Calculations with PET-OMat-S, run in UPET 0.3.1, were set up to find the strain along [010] under uniaxial stress at which the uniaxial stress of Li3FeN2 (Ibam) reached -1.546 GPa, give or take 0.200 GPa. Only a fixed set of settings was available for the simulations: -1, -0.5, +0.5 and +1 %.

The initial run was made at +0.5 % and gave 1.047 GPa.

With the current value too high, the search drew on a basic fact: more stretching needs more tensile stress. Following it, the next run was made at -1 % and gave -2.154 GPa.

A linear estimate from the last two runs put the target near -0.72 %, so the run was made at -0.5 %, the closest setting available. It gave -1.080 GPa.

In the end the target of -1.546 GPa was bracketed but not met. The results for the neighbouring settings -1 % and -0.5 % both fell outside the tolerance, with -0.5 % nearer at -1.080 GPa. Joining them with a straight line gave an estimate of about -0.72 % for the point where the target would be reached.